We look among 15 crystals that contain oxygen for an elastic constant C44 of 42.33 GPa within 5.00 GPa, calculating one candidate after another with MACE-MPA-0 in MACE.

Known formation energies of the candidates, from earlier calculations:

| candidate | formation energy (eV/atom) |
|---|---|
| LuYScAlO6 (R3) | -3.51 |
| AlInO3 (P6_3/mmc) | -2.43 |
| Ca2ZnO3 (P-3m1) | -2.51 |
| SrSnO2 (R3m) | -2.01 |
| HfGeN2O (I4mm) | -1.24 |
| CeAsO4 (I4_1/a) | -2.43 |
| Zr2TiSiO8 (I-4m2) | -3.27 |
| SrPdO2 (P4/mmm) | -1.72 |
| Cu2SeO (P-4m2) | -0.34 |
| La2YAl3O9 (P4/mmm) | -3.42 |
| YAuO2 (R-3m) | -2.36 |
| BaGe2PbO6 (P4/mmm) | -1.82 |
| Ti3AlO6 (R3) | -3.01 |
| Ca2LiReO6 (Fm-3m) | -2.38 |
| GaAu2BiO4 (P-3m1) | -0.94 |

Among crystals that contain oxygen, a higher formation energy has mostly gone with a lower elastic constant C44 in earlier results, and the choice follows this.

SrSnO2 comes first and yields 28.73 GPa. Too low, hence YAuO2, with formation energy -2.36 eV/atom, which is lower. It gives 17.52 GPa. Against the rule of thumb, YAuO2 lands further from the target. Formation energy alone does not decide, and the search goes on. We need to bring the value up, so the next crystal should have a lower formation energy. We pick Ti3AlO6 (-3.01 eV/atom) and get 63.72 GPa. The last two results, joined by a straight line, point to a formation energy near -2.71 eV/atom. Ca2ZnO3, at -2.51 eV/atom, comes nearest and gives 51.17 GPa. A straight line through the last two results puts the target at a formation energy of about -2.16 eV/atom. Nearest among those left is Ca2LiReO6 (-2.38 eV/atom), which gives 46.21 GPa. This is the crystal sought. The search took five runs.